We want the strain along [100] under uniaxial stress at which SrTiO3 (I4/mcm) has a maximum zone-centre phonon frequency without LO shift of 839 cm⁻¹, to within 1 cm⁻¹. To find it we run r2SCAN in the unnamed plane-wave code at several settings. The setup allows runs at -1, 0, +1 and +2 % and at nothing in between.

At 0 % the result is 835 cm⁻¹. We are below the target and do not yet know which way to move. So the next run is at +1 %, which gives 831 cm⁻¹. The linear estimate from the two latest results is about -1.0 %. At -1 %, the nearest available setting, the result is 839 cm⁻¹. The result lies within the tolerance, and we stop the search at this point.